### Target density for ScS (rock salt): search over pressure

At which pressure does the density of ScS (rock salt) come to 3.97 g/cm³, within 0.01 g/cm³? Calculations with PBEsol in VASP 6.6.1 are used to answer this. Runs can be performed at 0, 2.5, 5 and 7.5 GPa, and at no other setting.

A first calculation at 5 GPa gives 3.90 g/cm³. It is known that pressure raises the density. As the value was too low, the search moved to 7.5 GPa, and the result was 3.97 g/cm³. This lies within the tolerance of the target value, and the search ends here.